# Identifying a crystal with a prescribed surface energy among films with (11-20) faces that contain nitrogen

Among 9 films with (11-20) faces that contain nitrogen, one with a surface energy of 3.275 J/m² within 0.100 J/m² is sought. Candidates are calculated one after the other with r2SCAN using VASP. The mean nearest-neighbour distance of each candidate is known from earlier calculations and is listed in the following table.

| candidate | crystal structure | film | mean nearest-neighbour distance (Å) |
|---|---|---|---|
| NbN(11-20) | WC type | 10.3 Å | 2.17 |
| HfTaN2(11-20) | P-6m2 | 7.5 Å | 2.11 |
| Zr2CN(11-20) | R-3m | 4.9 Å | 2.25 |
| ScCu2IN2(11-20) | P-6m2 | 8.1 Å | 2.10 |
| ZrTiN2(11-20) | P-6m2 | 6.1 Å | 2.04 |
| NaTaN2(11-20) | R-3m | 9.3 Å | 2.08 |
| ZrHfN2(11-20) | P-6m2 | 7.9 Å | 2.16 |
| NaCNO(11-20) | R3m | 5.2 Å | 1.47 |
| WMoN2(11-20) | P-6m2 | 4.3 Å | 2.08 |

As earlier results for films with (11-20) faces that contain nitrogen show, those with a larger mean nearest-neighbour distance mostly have a higher surface energy as well, and this relationship informs the order in which candidates are examined.

The first candidate is WMoN2(11-20), with a surface energy of 2.175 J/m². The result is below the target, which points to a crystal with a larger mean nearest-neighbour distance. For Zr2CN(11-20), with a mean nearest-neighbour distance of 2.25 Å, the value obtained is 3.317 J/m². The deviation from the target lies within the tolerance. This crystal is accordingly the one sought, found after two runs.